We want the mean nearest-neighbour distance of Ti2GeSnO8 (Pmmm) to be 1.940 Å, within 0.001 Å, and vary the strain along [001] under uniaxial stress to get there. The calculations use rigid-ion Morse in LAMMPS. The available settings are -0.8, 0, +0.8 and +1.6 %. Runs at other values are not possible.

At 0 % the result is 1.931 Å. The value so far is too low. Since stretching a crystal usually moves its atoms apart, the next setting should lie on the side that corrects this, so the next run uses +1.6 %. It gives 1.940 Å. The run at +1.6 % gives 1.940 Å, close enough to 1.940 Å. The search is finished after two runs.